The question is which of 10 crystals that contain silicon has a mean nearest-neighbour distance of 2.31 Å, within 0.05 Å. I calculated the mean nearest-neighbour distance one candidate at a time with PET-MAD-S 1.6 in UPET.

I started from the mean atomic mass, which is known for all candidates:

| candidate | mean atomic mass (u) |
|---|---|
| Si7Ge2Sn3C2 (Cm) | 52 |
| Ca2Si (antifluorite) | 36 |
| Zn4SiGe3N8 (P1) | 39 |
| Si11Sn (C222) | 36 |
| HfSi5N8 (I-4) | 31 |
| SiSn3C (R3m) | 79 |
| SiGeO4 (C222_1) | 27 |
| TiSi4C5 (I-4m2) | 22 |
| SiPbAs2 (I-42d) | 96 |
| Ag2HgSi (F-43m) | 111 |

I chose the next candidate using a trend from earlier results: for crystals that contain silicon, a higher mean atomic mass mostly means a larger mean nearest-neighbour distance. The first candidate is TiSi4C5, and its mean nearest-neighbour distance comes out as 1.90 Å. The value is too low, so Si7Ge2Sn3C2 is tried next for its higher mean atomic mass of 52 u. It gives 2.18 Å. That is too low. The next candidate has a higher mean atomic mass. It is SiSn3C, at 79 u, and it gives 2.32 Å. This crystal is the one I was searching for.